### Tuning the pressure to reach a chosen volume per atom for VZn3 (Cu3Au type)

The exercise asked at which pressure the volume per atom of VZn3 (Cu3Au type) reached 12.340 Å³, within 0.030 Å³. Calculations with LDA in SIESTA were used to answer it. The available settings were 0, 2, 4 and 8 GPa, and no calculations were made between or beyond them.

The first run, at 0 GPa, gave 12.668 Å³.

Given a value that was too high, and given that pressure lowers the volume per atom, the search moved to 4 GPa. The calculation returned 12.343 Å³.

This fell within the tolerance, so the search was complete after two runs.